# Adjustment of the volume per atom of TaNbO4 (Pmmm) by strain along [010] under uniaxial stress

This entry records the search for the strain along [010] under uniaxial stress at which the volume per atom of TaNbO4 (Pmmm) reaches 11.61 Å³, within 0.01 Å³. Each run is a PBEsol calculation performed in Quantum ESPRESSO. Calculations are available only at the following settings: -0.5, 0, +0.5 and +1 %.

A first calculation at +1 % returns 11.68 Å³.

So far the result is too high. It is known that stretching a crystal usually gives it more volume. The search therefore moves to +0.5 %, which yields 11.65 Å³.

Linear estimation from the two latest results suggests a setting of about -0.17 %. The nearest one available, 0 %, returns 11.61 Å³.

The deviation from the target is within the tolerance, and the search stops here.